The search looks for the biaxial strain in the (0001) plane that brings the density of CaZn2Sb2 (P-3m1) to 5.51 g/cm³ within 0.01 g/cm³, using optB86b-vdW calculations in VASP. Runs are possible only at -1.5, -1, -0.5 and 0 %.

Run 1 at 0 %: 5.41 g/cm³. So far the value is too low. Given that stretching a crystal usually lowers its density, -0.5 % is run next and produces 5.45 g/cm³. Continuing in the same direction to -1 % gives 5.48 g/cm³. From a straight line through the last two results, the target lies near -1.50 %. At -1.5 %, the closest available setting, the result is 5.51 g/cm³. This meets the target 5.51 g/cm³ within the tolerance. The search ends here, after four runs.